**Isotropic strain required for a given pressure in Ge (diamond)**

Calculations (PBEsol, the unnamed code) are used to find at which isotropic strain the pressure of Ge (diamond) equals 7.9 GPa, to within 0.6 GPa. No settings other than -3, -2.5, -1.5, -0.5, +0.5, +1, +1.5, +2, +2.5 and +3 % can be run.

Starting at +1 %, a value of -1.9 GPa is found. The value so far is too low. Since compressing the lattice raises the pressure, the next setting was taken on the side this indicates: -1.5 %, which gave 3.4 GPa.

The last two runs, joined by a straight line, put the target near -3.62 %. At -3 %, the nearest available setting, 7.6 GPa is obtained. The value is within the tolerance, and the search was stopped here, after three runs.